# Screening crystals that contain zinc for a specified mean nearest-neighbour distance

For 8 crystals that contain zinc, the aim was to find one with a mean nearest-neighbour distance of 2.19 Å, within 0.03 Å. The mean nearest-neighbour distance was obtained one candidate at a time, with SevenNet-0 in SevenNet.

The mean atomic mass is already known for every candidate and is listed below:

| candidate | structure | mean atomic mass (u) |
|---|---|---|
| ZnCd2TeSeS | Pmn2_1 | 88.14 |
| Mg3Zn4CdO8 | Pm | 35.93 |
| MgZn3CdO5 | Cm | 41.28 |
| Zn4TeSe2S | I-42m | 72.39 |
| Zn4Cd3O7 | Imm2 | 50.77 |
| Zn4Sb2S | P4/mmm | 76.73 |
| MgZn3Cd2O6 | R3 | 45.10 |
| Mg6ZnSe7 | R-3m | 54.57 |

In the search, use was made of earlier results for crystals that contain zinc, which show that a larger mean nearest-neighbour distance is mostly found together with a higher mean atomic mass.

A value of 2.74 Å was obtained for Mg6ZnSe7, the first candidate. To bring the result down, Mg3Zn4CdO8 was taken next, as its mean atomic mass of 35.93 u is lower. It gave 2.00 Å. A straight line through the last two results puts the target at a mean atomic mass of about 40.72 u. Of the candidates left, MgZn3CdO5 comes nearest (41.28 u), and it gave 2.02 Å. Too low, so the search moved to a higher mean atomic mass, choosing Zn4Cd3O7 at 50.77 u. It gave 2.05 Å. No crystal meeting the criteria was identified in four runs. A mean atomic mass in the range 50.77 u to 54.57 u is indicated by the results and by the rule used for the search, but no candidate that has not yet been tried lies in that range. The best result, 2.05 Å, was obtained for Zn4Cd3O7.